To find the biaxial strain in the (0001) plane at which WS2 (P6_3/mmc) attains a minimum direct gap of 1.702 eV, within 0.030 eV, we performed a series of GFN1-xTB calculations with tblite 0.8.0. Since runs are possible only at 0, +1.5, +3 and +4.5 %, the answer is restricted to these values.

An initial calculation at 0 % yields 2.152 eV.

With the first run at the edge of the range giving too high a value, the search could continue in one direction only, and the run at +1.5 % then gave 1.907 eV.

A straight line through the last two results reaches the target at about +2.8 %. The nearest available setting is +3 %, which gives 1.692 eV.

This value lies within the tolerance, so the search was complete after three runs.